### Finding the share of As replaced by P that gives InAs (zinc blende) a chosen shear modulus

For InAs (zinc blende), what share of As replaced by P gives a shear modulus of 23 GPa within 1 GPa? Calculations with GFN1-xTB, done in tblite, will tell us. Runs were not possible at arbitrary settings. We could use 0, 25, 50, 75 and 100 % and no others.

To start, we try 75 %, which gives 20 GPa.

The value is below the target. With only one point we cannot yet say in which direction to move, so we try 50 % next and get 17 GPa.

Drawing a straight line through the last two results, we expect the target near 100 %. We take the closest setting we can, 100 %, and get 23 GPa.

That is close enough to the target of 23 GPa, and no further runs were needed. In total the search took three runs.

All runs mentioned so far appear below, listed in the order they were made.

| share replaced (%) | shear modulus (GPa) |
|---|---|
| 75 | 20 |
| 50 | 17 |
| 100 | 23 |